The task is to find which of 13 crystals of four elements has a band gap of 4.53 eV, within 0.09 eV. The band gap is calculated for one candidate at a time with r2SCAN in VASP. Already known for every candidate is the mean atomic mass, listed here:

```
candidate,mean atomic mass (u)
Sc9In2SnB3 (P-3m1),52.36
PdPtIr2Si4 (Pm),99.78
La2TiFeO6 (Amm2),47.75
TaNbW2Se8 (Pm),106.11
La2TaAlO7 (Cmmm),54.34
GaInBiAs (Cm),117.11
AlB2SbP2 (P3m1),38.72
HfTa2NbC4 (C2/m),85.17
Sc2GaInSe6 (P-3m1),74.83
CdSbS2Br (C2/m),75.64
Ba3SrTi2O8 (Amm2),51.67
Mg4ZrHfO8 (C2/m),35.35
Y7ScIn4N12 (I4/mmm),53.94
```

Among crystals of four elements, a higher mean atomic mass mostly goes with a smaller band gap, according to earlier results. This guides the choice of candidates. The first candidate is Ba3SrTi2O8, with a band gap of 2.27 eV. The result is too low, so the next candidate has a lower mean atomic mass: AlB2SbP2, with 38.72 u. It gives 0.58 eV. The rule of thumb fails for AlB2SbP2, whose result is further from the target. Other factors besides mean atomic mass play a part, and the search continues. With the value too low, Mg4ZrHfO8 follows, with a lower mean atomic mass of 35.35 u. It yields 4.57 eV. This crystal is the one that was looked for, and the search ends after three runs.